# Selecting from crystals that contain zinc by maximum zone-centre phonon frequency without LO shift

The goal is a maximum zone-centre phonon frequency without LO shift of 563.4 cm⁻¹, within 20.0 cm⁻¹. We test 16 crystals that contain zinc one by one, using PBEsol in GPAW. The known mean atomic masses of the candidates are as follows.

```
candidate	mean atomic mass (u)
ZnSnSe2 (Pm)	85.5
MgZnO2 (Pmc2_1)	30.4
Zn2CdTe2Se (P3m1)	96.2
ZnTe (P6_422)	96.5
Sr3ZnO4 (Pm-3m)	49.0
Zn2C (antifluorite)	47.6
HfZnO3 (R-3)	58.4
ZnCd2SeS2 (P3m1)	72.2
Zn3Au (Cu3Au type)	98.3
ZnCdHgTe3 (Imm2)	126.9
YZnAgP2 (P3m1)	64.8
ZnSiO3 (R-3c)	28.3
Mg2ZnO3 (I4/mmm)	27.0
Ti2ZnPd (P4/mmm)	66.9
MgZnSe2 (R-3m)	61.9
MgZnTe2 (P3m1)	86.2
```

Earlier results for crystals that contain zinc show that a higher mean atomic mass mostly goes with a lower maximum zone-centre phonon frequency without LO shift. This guides the choice.

First, Ti2ZnPd: the maximum zone-centre phonon frequency without LO shift is 256.7 cm⁻¹.

Below the target, the search moves to a lower mean atomic mass and takes ZnSiO3 (28.3 u). This gives 1023.5 cm⁻¹.

A straight line gives about 51.5 u for the mean atomic mass. Among the remaining crystals, Sr3ZnO4 (49.0 u) is nearest. The result is 353.5 cm⁻¹.

A straight line through the last two results puts the target at a mean atomic mass of about 42.5 u. Of the remaining candidates, Zn2C comes nearest, at 47.6 u. It gives 271.6 cm⁻¹.

The value for Zn2C moved away from the target. Thus mean atomic mass is not the only factor. We go on. Since the value is too low, we try MgZnO2. Its mean atomic mass of 30.4 u is lower. The result is 547.3 cm⁻¹.

The result is close enough to 563.4 cm⁻¹, so this is the crystal looked for.